# Screening crystals that contain tin for formation energy

Calculations with PBE+D3(BJ) in VASP 6.6.1 determine the formation energy of 13 crystals that contain tin, one at a time, until one comes to -0.341 eV/atom, within 0.040 eV/atom.

Earlier calculations provide the volume per atom of all candidates. They are listed here.

| candidate | structure | volume per atom (Å³) |
|---|---|---|
| ZnSnO3 | R-3 | 11.67 |
| SnPbI4 | P2/m | 41.00 |
| MoSnTe2Se2 | P-6m2 | 23.99 |
| Pt2SnTe6 | P-3m1 | 26.02 |
| SnPbSbP | R3m | 35.88 |
| PtSn2S6 | P-3m1 | 20.83 |
| Mo2Sn2TeSe7 | Pm | 24.45 |
| ZrHf2SnS8 | P2/m | 21.95 |
| Sn2SeS3 | P2/m | 23.33 |
| Mo2Sn2SeS7 | P3m1 | 19.81 |
| Nb3SnSe2S6 | Pm | 20.45 |
| HfSnS4 | P-3m1 | 22.03 |
| Sn3Se4S2 | P-3m1 | 24.53 |

The choice among crystals that contain tin is guided by earlier results. Within crystals that contain tin, a larger volume per atom mostly comes with a higher formation energy.

The first candidate is ZnSnO3, with a formation energy of -1.618 eV/atom.

This is too low, so a crystal with a larger volume per atom is next: Pt2SnTe6, at 26.02 Å³. It gives -0.316 eV/atom.

The crystal matches the target of -0.341 eV/atom. The search ends after two runs.